**Screening crystals of space group P3m1 for a target longitudinal speed of sound**

The question is which of 10 crystals of space group P3m1 reaches a longitudinal speed of sound of 6.116 km/s, with a tolerance of 0.100 km/s. Candidates are calculated individually with PET-OMat-S in UPET 0.3.1.

Earlier calculations give the mean nearest-neighbour distance for every candidate, as shown in the following table.

| candidate | mean nearest-neighbour distance (Å) |
|---|---|
| Ta2CrMoP4 | 2.448 |
| Li18Si7Ge | 2.531 |
| AlCoAg | 2.540 |
| InAg2Au | 2.897 |
| TaW3CN3 | 2.183 |
| Si2Ge3Sn | 2.468 |
| Co10NiIr | 2.464 |
| AlTlAsP | 2.519 |
| YAl2SiGe | 2.608 |
| Si3GeSnC3 | 1.998 |

The candidates are crystals of space group P3m1. For such crystals of space group P3m1, earlier results link a larger mean nearest-neighbour distance with a lower longitudinal speed of sound in most cases. The choice relies on this link.

1. Si2Ge3Sn is calculated first and gives 4.995 km/s.
2. Below target. Next is TaW3CN3, chosen for its smaller mean nearest-neighbour distance (2.183 Å), with the result 6.056 km/s.

This crystal is the one that was looked for, and the search ends here.